The target is a Fermi velocity of 3.47 ×10⁵ m/s for Ni2PI (Cm), to within 0.02 ×10⁵ m/s. The setting varied is biaxial strain in the (001) plane, and each run uses PBE+SOC in SIESTA. Relaxed structures served as input, obtained beforehand with PBE. Calculations are available only at the following settings: 0, +1.2, +2.4 and +3.6 %.

The first run, at 0 %, gives 3.65 ×10⁵ m/s.

Too high a value at the very first setting, which lies at one end of the range, leaves settings on one side only. Of these, +2.4 % is tried next and gives 3.34 ×10⁵ m/s.

A straight line through the last two runs reaches the target at about +1.4 %. The nearest available setting is +1.2 %, which gives 3.47 ×10⁵ m/s.

That result meets the target of 3.47 ×10⁵ m/s within the tolerance, so no further runs are needed.